Target: a density of 6.708 g/cm³, within 0.200 g/cm³. Candidates: 14 crystals that contain aluminium. Each is calculated in turn with PBEsol in VASP 6.6.1. The candidates and their known mean atomic masses are as follows.

| candidate | structure | mean atomic mass (u) |
|---|---|---|
| AlGaAsP | Cm | 50.65 |
| Al4Sb3P | I-42m | 63.02 |
| Ta3Al4Ni2 | C222 | 85.35 |
| AlGaSbN | Pmc2_1 | 58.12 |
| AlIn7As8 | Pmm2 | 89.38 |
| Ti4Al3Mo | Cm | 46.05 |
| Ta2Al3Cu | R-3m | 84.40 |
| ScAl2B5N8 | Cm | 16.56 |
| AlB4Sb2N3 | Cm | 35.58 |
| Ba2NbAlO6 | Fm-3m | 49.05 |
| Hf8AlGe3 | P422 | 139.40 |
| AlGa2InSb4 | P222 | 96.04 |
| Al6As5P | P3m1 | 47.29 |
| Ga3AlN4 | P-4m2 | 36.52 |

Earlier results for crystals that contain aluminium show a trend. Those with a higher mean atomic mass mostly have a higher density. This guides the choice of candidates.

First, Hf8AlGe3 is tried. Its density is 12.211 g/cm³. The last result is too high. A crystal with a lower mean atomic mass is next. This is Al4Sb3P, with a mean atomic mass of 63.02 u. It gives 3.906 g/cm³. A linear estimate from the last two results gives a mean atomic mass of about 88.79 u. The closest remaining candidate is AlIn7As8, with 89.38 u. Its result is 5.391 g/cm³. Since the value is too low, AlGa2InSb4 follows. Its mean atomic mass of 96.04 u is higher. The calculation gives 6.659 g/cm³. With 6.659 g/cm³, AlGa2InSb4 matches the target of 6.708 g/cm³. No further candidates are calculated.